**Which pressure yields the wanted lattice parameter b in AlGaBN3 (Cm)**

The goal is the pressure at which AlGaBN3 (Cm) has a lattice parameter b of 2.8172 Å, to within 0.0030 Å. Each run uses rev-vdW-DF2 in VASP 6.6.1. The available settings are 0, 4, 8 and 16 GPa. No others can be computed.

A first calculation at 0 GPa gives 2.8314 Å.

So far the result is too high. We know that pressure usually shortens the lattice parameters. That points to 4 GPa, which gives 2.8168 Å.

Close enough to the target of 2.8172 Å. The search ends after two runs.